For PdSn4 (Ccce), the biaxial strain in the (100) plane is sought at which the mean nearest-neighbour distance equals 2.8114 Å to within 0.0010 Å. The runs were made in UPET with PET-OMat-S. The runs are limited to -2.25, -1.5, -0.75 and 0 %, and no other settings can be calculated.

A first run was made at 0 %, giving 2.8381 Å. The result so far is too high. Given that stretching a crystal usually moves its atoms apart, the appropriate next setting is −0.75 %, and the value obtained with it is 2.8312 Å. The linear estimate based on the last two runs is about −2.90 %. Since −2.25 % is the nearest available setting, it was chosen, giving 2.8111 Å. As the target is reached within the tolerance, the search is stopped. Three runs were made in all.